Among 15 crystals that contain sulfur, we look for a density of 6.5 g/cm³. A deviation of up to 0.1 g/cm³ is accepted. Candidates are calculated one by one with MACE-MPA-0, using MACE. Known in advance: the mean atomic mass of each candidate. Here it is:

```
candidate    structure  mean atomic mass (u)
Cd7Se5S2          R-3m                    89
MnZnSeS           P3m1                    58
Zn8Te3Se2S3         Pm                    72
ZnCdSeS          P-4m2                    72
Hg2SeS           P-4m2                   128
Y4S5O         P2_12_12                    53
CdZnS2             R3m                    60
CaZnCdS3          P3m1                    52
CuS                R3m                    48
CdCuS2            P3m1                    60
Sr4TeS3          Pm-3m                    72
Zn8TeSe3S4        P3m1                    63
Zn2SeS            C2/m                    60
Pb8Se5S3          Pmm2                   134
YTiSO6            P312                    29
```

Earlier results for crystals that contain sulfur show that a higher mean atomic mass mostly goes with a higher density. This guides the choice. The search begins with Y4S5O, which gives 3.9 g/cm³. This is too low. So the next crystal should have a higher mean atomic mass. We take Hg2SeS, with mean atomic mass 128 u. It gives 7.3 g/cm³. Above the target. Next candidate: Cd7Se5S2, with a lower mean atomic mass of 89 u. Result: 6.5 g/cm³. That matches the target. The search stops here.